# Finding the biaxial strain in the (010) plane that gives AlPO4 (P2_1) a wanted in-plane stress

We want the in-plane stress of AlPO4 (P2_1) to be 1.5 GPa, within 0.2 GPa, and vary the biaxial strain in the (010) plane to get there. The calculations use PBE in Quantum ESPRESSO. Possible runs are restricted to the settings -3, -1.5, +1.5 and +3 %.

At -3 % the result is -1.7 GPa. Current value: too low. Because more stretching needs more tensile stress, the search moves toward +1.5 %. Result: 0.8 GPa. A straight line through the last two runs reaches the target at about +2.8 %. The nearest available setting is +3 %, which gives 1.6 GPa. This is within the tolerance, so the search stops here.